## Search for the share of Cs replaced by Rb at which CsI (CsCl type) reaches a given entropy at 298 K

Task: find the share of Cs replaced by Rb at which the entropy at 298 K of CsI (CsCl type) reaches 60.83 J/(K·mol of atoms), within 0.10 J/(K·mol of atoms). Each run calculates the entropy at 298 K with PBEsol in Quantum ESPRESSO. Calculations can be run at 0, 33.3, 66.7 and 100 % and at no other settings.

The search starts at 66.7 % with a result of 59.96 J/(K·mol of atoms). The value is too low. With only one run the direction is unknown, so the next run probes 33.3 % and gives 60.84 J/(K·mol of atoms). With this result inside the tolerance, the search for 60.83 J/(K·mol of atoms) is complete. By interpolation, the setting for exactly 60.83 J/(K·mol of atoms) is about 33.7 %.